**NiAg (R-3m): the biaxial strain in the (11-20) plane required for a prescribed density**

We sought the biaxial strain in the (11-20) plane at which the density of NiAg (R-3m) reaches 9.64 g/cm³, within 0.02 g/cm³, using PBE calculations in VASP. Runs can be carried out only at 0, +1, +2 and +3 %, with no intermediate settings.

We began at +2 %, which yields 9.42 g/cm³. With the current value too low, the choice of the next setting follows from the fact that stretching a crystal usually lowers its density. Accordingly, +1 % is calculated next and yields 9.54 g/cm³. The linear estimate based on the last two runs is about +0.2 %, and the closest setting that can be used, 0 %, gives 9.65 g/cm³. Since this is within the tolerance, the search is complete after three runs.